Picking from crystals of four elements the crystal closest to a target shear modulus

We look among 12 crystals of four elements for one whose shear modulus is 197 GPa, to within 7 GPa. Each candidate is calculated separately with PET-OMat-S in UPET 0.3.1.

Known mean nearest-neighbour distances of the candidates, from earlier calculations:

```
candidate    structure  mean nearest-neighbour distance (Å)
CrAl2FeGe2       P-4m2                                 2.53
MnFe2Ni12Pt       R-3m                                 2.51
Co2Ni2SiGe        P3m1                                 2.34
Si2Ge3Sn6Pb         C2                                 2.67
TaNb2CN2            C2                                 2.25
ZrTiSi2Ge2        F222                                 2.66
VMnSbAs           P3m1                                 2.58
FeCo3Si3Ge          R3                                 2.32
TiTa2VB4          P2/m                                 2.22
CrWMo2N4         P-3m1                                 2.14
AlFePtRh          Pmmm                                 2.64
SrTiBePb2       P4/nmm                                 2.86
```

Among crystals of four elements, a larger mean nearest-neighbour distance has mostly gone with a lower shear modulus in earlier results, so the search uses that. First candidate: VMnSbAs. Its shear modulus comes out at 37 GPa. The result is below the target, so we move to a smaller mean nearest-neighbour distance. TiTa2VB4 has 2.22 Å and gives 127 GPa. Too low. So next a crystal with a smaller mean nearest-neighbour distance: CrWMo2N4, whose mean nearest-neighbour distance is 2.14 Å. It gives 194 GPa. That fits, so the search stops with this crystal after three runs.